The aim was to find the biaxial strain in the plane normal to [001] at which the volume per atom of Ti (hcp) reached 17.19 Å³, within 0.03 Å³. Calculations with PBE in the unnamed code were used to answer this. Runs were possible only at the following settings: -2.47, -1.05, -0.64 and 0 %.

Starting at −2.47 %, the calculated value was 16.91 Å³. At this point the result was too low. It is known that stretching a crystal usually gives it more volume. The search therefore moved to −1.05 %, which gave 17.20 Å³. This value was accepted as within the tolerance, which ended the search.